Selection of a crystal from crystals of the WC type that contain carbon for a set lattice parameter c

The question addressed was which of 9 crystals of the WC type that contain carbon would have a lattice parameter c of 2.81 Å with a tolerance of 0.01 Å. Calculations with MACE-MPA-0 in MACE were performed on one candidate at a time.

For all candidates, the mean atomic mass was available beforehand. The values are listed below.

| candidate | mean atomic mass (u) |
|---|---|
| VC | 31 |
| GeC | 42 |
| NbC | 52 |
| CrC | 32 |
| WC | 98 |
| MoC | 54 |
| SnC | 65 |
| TaC | 96 |
| TiC | 30 |

The choice of candidates was guided by earlier results for crystals of the WC type that contain carbon, in which the lattice parameter c was mostly larger where the mean atomic mass was higher.

1. Starting with TiC, the calculation gave 2.73 Å.
2. Being too low, the result led to the choice of GeC, a crystal with a higher mean atomic mass of 42 u, which yielded 2.81 Å.

The crystal was therefore the one sought, and the search concluded.